Matching a required in-plane Young's modulus across sheets that contain boron

We sought to identify which of 8 sheets that contain boron has an in-plane Young's modulus of 196.6 N/m, to within 3.0 N/m, by calculating the in-plane Young's modulus of one candidate at a time with GFN1-xTB in tblite.

The table below gives the mean nearest-neighbour distance of every candidate as known from previous calculations.

```
candidate  mean nearest-neighbour distance (Å)
B6PN5                                   1.4817
B4P3N                                   1.6638
B6P5N                                   1.7221
B3PN2                                   1.5390
B3P2N                                   1.5986
B4PN3                                   1.5178
BAs                                     1.9330
BP                                      1.8649
```

The selection relied on a trend seen in earlier results for sheets that contain boron, in which a larger mean nearest-neighbour distance usually accompanies a lower in-plane Young's modulus.

1. BAs was calculated first, with an in-plane Young's modulus of 121.0 N/m.
2. To raise the value, a candidate with a smaller mean nearest-neighbour distance was selected. B3P2N, with 1.5986 Å, gave 157.4 N/m.
3. The result lies below the target. The next candidate, B4PN3, has a smaller mean nearest-neighbour distance (1.5178 Å) and gave 195.8 N/m.

This crystal thus satisfies the target of 196.6 N/m and concludes the search.